It was to be found at which strain along [001] under uniaxial stress the minimum direct gap of RbCaIBr2 (Pmma) comes to 3.228 eV, within 0.010 eV. For this, calculations were run with LDA in CP2K 2026.2. Structural relaxation had been carried out beforehand with PBE. No runs can be made at settings other than -2.4, -1.2, 0, +1.2 and +2.4 %.

The search was started at -2.4 %, where 3.263 eV was obtained.

Since the first run already used an extreme setting and its value came out too high, the search could only continue in one direction. The next run was made at 0 %, which gave 3.182 eV.

By a linear estimate through the last two runs, about -1.4 % would be needed. At -1.2 %, the nearest setting available, 3.230 eV was obtained.

The target of 3.228 eV is met within the tolerance, so no further runs were needed.